This part of the report searches for the pressure that gives HfTi2NbN4 (Pmm2) a change in volume per atom of -0.796 %, within 0.100 %, based on calculations with PBEsol in SIESTA 5.4.2. Only the settings 1.5, 3, 4.5 and 6 GPa were available for the runs.

The first run, at 4.5 GPa, gives -1.504 %. The result is below the target, but with only one run it is not clear in which direction to change the setting, so I ran a second calculation at 1.5 GPa, giving -0.515 %. A straight line through the last two runs reaches the target at about 2.4 GPa, so the next run was made at the nearest available setting, 3 GPa, which gives -1.022 %. Neither 1.5 GPa nor 3 GPa meets the tolerance, although the target of -0.796 % lies between their results and the two settings are neighbours. The closest result is -1.022 %, from 3 GPa. Drawing a straight line between both results gives about 2.3 GPa for the target.